Calculations with SevenNet-l3i5 in SevenNet 0.13.0 are used to find, among 9 crystals of space group Aem2, one whose bulk modulus is 38 GPa within 1 GPa. Candidates are taken one at a time.

The table below gives the volume per atom of each candidate, taken from earlier calculations.

```
candidate   volume per atom (Å³)
AlGaAg2Se4                 25.90
CdGeAs2                    26.52
BaTiSnPbO6                 15.49
TaNbW2Mo2                  16.74
Cu2HgSnTe4                 31.06
La2TeSO2                   21.98
Mg6BiSbAs2                 27.44
GaCuHg2S4                  22.75
ZnCu2GeTe4                 28.25
```

Previous work on crystals of space group Aem2 shows that a larger volume per atom usually goes with a lower bulk modulus. Within crystals of space group Aem2, this serves as a guide when choosing which candidate to calculate.

For AlGaAg2Se4, the first candidate, the bulk modulus comes out at 48 GPa. The result is above the target, which points to a crystal with a larger volume per atom. CdGeAs2, whose volume per atom is 26.52 Å³, gives 48 GPa. The value is too high. A crystal with a larger volume per atom is taken next, Mg6BiSbAs2 (27.44 Å³), and gives 38 GPa. This is the crystal sought, as its value is close enough to 38 GPa.